Which of the crystals that contain arsenic meets the effective hole mass requirement

The goal is an effective hole mass of 0.31 mₑ, within 0.01 mₑ, and the candidates are 10 crystals that contain arsenic. Calculations with PBEsol in the unnamed code are done for one candidate at a time. Earlier calculations give the minimum direct gap of each candidate, as listed below.

| candidate | structure | minimum direct gap (eV) |
|---|---|---|
| Al3In2As2P3 | R3m | 0.99 |
| ZnAlAsS | R3m | 1.18 |
| Al2SbAs | Pmm2 | 0.87 |
| Al6As5P | P3m1 | 1.70 |
| Ga7AsP6 | Cm | 1.55 |
| AlGa3As3P | Pmm2 | 0.95 |
| AlB5As2P4 | Cm | 1.33 |
| Sr2Ca2As2O | Imm2 | 1.09 |
| AlGa2Sb2As | C222_1 | 0.36 |
| Ga7As3P4 | R3 | 1.20 |

In earlier results for crystals that contain arsenic, the minimum direct gap and the effective hole mass mostly rise together, so that a larger minimum direct gap tends to mean a larger effective hole mass. The candidates are picked with this in mind. We start with AlB5As2P4, which gives 0.25 mₑ. That is too low. A candidate with a larger minimum direct gap is needed, so Al6As5P (1.70 eV) comes next and gives 0.31 mₑ. The result lies within the tolerance, which makes this the crystal the search set out to find.